Which of 13 crystals of four elements reaches a minimum direct gap of 1.619 eV, within 0.060 eV? We answer by computing candidates in turn with rev-vdW-DF2 in VASP. For each candidate, the formation energy is known from previous calculations. These values are shown below.

| candidate | structure | formation energy (eV/atom) |
|---|---|---|
| Ge8Te4Se3S | Pm | -0.150 |
| WMoSe3S | Pm | -0.713 |
| YGa4InN6 | P3m1 | -0.559 |
| AlAsPN | P3m1 | -0.417 |
| BiSb3Te3S3 | Cm | -0.283 |
| AgCNO | P2_1/m | -0.291 |
| GaGe2BiS5 | P3m1 | -0.438 |
| ScGe2BiS5 | P3m1 | -0.833 |
| ZnCdPb2O4 | P4mm | -1.131 |
| MgGeTeSe | P-6m2 | -0.412 |
| AlInAsCl | R3m | -0.449 |
| MgTi2GeO6 | R3 | -2.771 |
| PtSn2Se2S4 | P-3m1 | -0.419 |

Previous results on crystals of four elements indicate that the minimum direct gap is mostly smaller where the formation energy is higher. The search relies on this trend.

The search begins with WMoSe3S. Its minimum direct gap is 1.169 eV.

This falls short of the target. The next candidate has a lower formation energy. We choose ZnCdPb2O4, with -1.131 eV/atom, which yields 1.582 eV.

This crystal is therefore the one sought, and the search ends.